This memo tracks a search on MgHfSi2O7 (C2). The strain along [010] under uniaxial stress is varied until the minimum direct gap is 4.842 eV within 0.020 eV. All runs use PBE in CP2K. The calculations cover -3, -1.5, 0, +1.5 and +3 %. No other settings are available.

Start at 0 %. Result: 4.951 eV. Too high. The direction is not yet known. A probe at -3 % gives 5.110 eV.

A linear estimate puts the target near +2.1 %. The run at +1.5 %, the nearest available, gives 4.842 eV. The result is close enough to 4.842 eV. The search ends here, after three runs.

All runs are listed below in the order they were made.

<table>
<tr><th>strain (%)</th><th>minimum direct gap (eV)</th></tr>
<tr><td>0</td><td>4.951</td></tr>
<tr><td>-3</td><td>5.110</td></tr>
<tr><td>1.5</td><td>4.842</td></tr>
</table>